At which biaxial strain in the (001) plane does the volume per atom of Sr2PdO3 (Immm) reach 16.380 Å³, within 0.040 Å³? You answer this with PET-OMat-S calculations in UPET 0.3.1. For this task, you pick your runs from 0, +1.2, +2.4 and +3.6 % and from nothing else.

A first calculation at 0 % gives 15.520 Å³. So far the result is too low. We know that stretching a crystal usually gives it more volume. This tells us which side to search, and the next run uses +2.4 %, which gives 16.096 Å³.

A straight line through the last two runs reaches the target at about +3.6 %. The nearest available setting is +3.6 %, which gives 16.391 Å³. With this result the search is complete.